### Finding the biaxial strain in the (001) plane that gives Pb3SeS2 (I4/mmm) a target density

Here we search for the biaxial strain in the (001) plane that brings the density of Pb3SeS2 (I4/mmm) to 7.438 g/cm³ within 0.010 g/cm³, using SevenNet-l3i5 in SevenNet. The available settings are 0, +0.8, +1.6 and +2.4 %, and no others can be used for a run.

We start at 0 % and obtain 7.531 g/cm³. At this point the value is too high. Recall that stretching a crystal usually lowers its density. Following this, we move to +1.6 %, which gives 7.337 g/cm³. Fitting a straight line through the last two results gives about +0.77 %. The next run is at +0.8 %, as close as we can get, and it gives 7.434 g/cm³. With this, we are within the tolerance of the target, and no further runs are needed.